At what biaxial strain in the (001) plane does the static permittivity of ZrHfO4 (I-4m2) come to 15.61, within a tolerance of 0.20? This is settled by calculations at the PBEsol level in VASP 6.6.1. Calculations are, however, available only at -1.5, 0, +1.5 and +3 %, so the answer must be drawn from these settings alone.

At 0 %, the calculation yields 14.07.

To learn how the value responds, a second calculation is carried out at +3 %, the first having come out too low. It yields 17.73.

Taking the last two results to lie on a straight line gives an estimate of about +1.3 %, and the run is made at the nearest available setting, +1.5 %. It gives 15.51.

The target of 15.61 is thereby met to within the tolerance, and the search stops here.